**Searching among crystals of the Cu3Au type for a chosen Fermi velocity**

The question here is which of 10 crystals of the Cu3Au type has a Fermi velocity of 2.9 ×10⁵ m/s, to within 0.4 ×10⁵ m/s. I calculated the Fermi velocity of the candidates one after another with PBEsol, using SIESTA 5.4.2. Table 1 lists the mean nearest-neighbour distance of each candidate, taken from earlier calculations.

```
candidate  mean nearest-neighbour distance (Å)
V3Ag                                    2.7082
Al3Cu                                   2.7454
GaPt3                                   2.7547
InPd3                                   2.8130
Fe3Ge                                   2.5415
InNi3                                   2.6130
LiAu3                                   2.8229
InPt3                                   2.8289
LiGa3                                   2.8341
Pd3Pt                                   2.7398
```

I chose candidates using a trend seen in earlier results for crystals of the Cu3Au type: those with a larger mean nearest-neighbour distance mostly also have a higher Fermi velocity. I started the search with Al3Cu, whose Fermi velocity came out as 12.9 ×10⁵ m/s. The result lies above the target, which calls for a smaller mean nearest-neighbour distance. I took Fe3Ge, at 2.5415 Å, and its calculation gave 2.6 ×10⁵ m/s. This crystal is therefore the one I was looking for.